To find which of 13 crystals of space group Imma has a density of 4.689 g/cm³ within 0.300 g/cm³, we run PBEsol calculations in VASP 6.6.1, one candidate at a time. We already know the mean atomic mass of each candidate, collected in the table below.

```
candidate  mean atomic mass (u)
SnPbO3                    74.78
AlCoCu                    49.82
LaGaO3                    51.33
Mg3SiO                    23.40
AlBiO3                    56.79
Sr3SiO                    61.39
CuAgHg                   124.00
ZrAlAu                   105.06
ZrTi3N4                   36.36
Sc2AlInN4                 35.97
LiTiCrO4                  24.40
ScZnAlO4                  28.76
Ca3SiO                    32.86
```

Earlier results for crystals of space group Imma show that those with a higher mean atomic mass mostly have a higher density, which helps guide the choice here. Our first calculation, for ZrTi3N4, yields 6.017 g/cm³. That is too high, so we turn to a crystal with a lower mean atomic mass: LiTiCrO4, whose mean atomic mass is 24.40 u. It gives 4.041 g/cm³. A linear estimate through the two most recent results gives a mean atomic mass of about 28.32 u. Of the candidates still available, ScZnAlO4 lies nearest at 28.76 u, and its result is 4.489 g/cm³. This is the crystal we were looking for, so the search stops here.